### Matching a target longitudinal speed of sound among crystals that contain yttrium

The question is which of the 14 crystals that contain yttrium reaches a longitudinal speed of sound of 4.5 km/s within 0.2 km/s. Each candidate gets its own calculation with PET-OMAD-S in UPET. Earlier calculations give the mean nearest-neighbour distance for each candidate. They are listed below.

```json
[
  {"candidate": "YP", "structure": "rock salt", "mean nearest-neighbour distance (Å)": 2.80},
  {"candidate": "LiYSe2", "structure": "R-3m", "mean nearest-neighbour distance (Å)": 2.80},
  {"candidate": "Y3AlN4", "structure": "P3m1", "mean nearest-neighbour distance (Å)": 2.12},
  {"candidate": "Y4Se3", "structure": "R-3m", "mean nearest-neighbour distance (Å)": 2.82},
  {"candidate": "YSc3In2N6", "structure": "Amm2", "mean nearest-neighbour distance (Å)": 2.23},
  {"candidate": "CsYS2", "structure": "R-3m", "mean nearest-neighbour distance (Å)": 2.91},
  {"candidate": "YSc3InN5", "structure": "Imm2", "mean nearest-neighbour distance (Å)": 2.25},
  {"candidate": "Y2CuIr", "structure": "P4/mmm", "mean nearest-neighbour distance (Å)": 2.94},
  {"candidate": "YSc4In2N7", "structure": "R3m", "mean nearest-neighbour distance (Å)": 2.27},
  {"candidate": "K3LaY2Te6", "structure": "C2/m", "mean nearest-neighbour distance (Å)": 3.18},
  {"candidate": "Y4Bi3As", "structure": "Pm-3m", "mean nearest-neighbour distance (Å)": 3.06},
  {"candidate": "YAlN2", "structure": "Ima2", "mean nearest-neighbour distance (Å)": 2.00},
  {"candidate": "Y3PbC", "structure": "Pm-3m", "mean nearest-neighbour distance (Å)": 2.63},
  {"candidate": "YScInN3", "structure": "I4mm", "mean nearest-neighbour distance (Å)": 2.26}
]
```

The candidates are crystals that contain yttrium. In earlier results for such crystals, a larger mean nearest-neighbour distance mostly went with a lower longitudinal speed of sound. This rule guides the search.

YP goes first and gives 6.1 km/s. The result lies above the target. Next is K3LaY2Te6, with a larger mean nearest-neighbour distance of 3.18 Å. It gives 3.2 km/s. By a straight line through the last two results, the target lies near a mean nearest-neighbour distance of 3.01 Å. Y4Bi3As comes closest among the rest (3.06 Å) and gives 3.8 km/s. A linear estimate from the last two results gives a mean nearest-neighbour distance of about 2.92 Å. The nearest remaining candidate is CsYS2, with 2.91 Å. Its result is 4.3 km/s. This crystal matches the target. The search ends after four runs.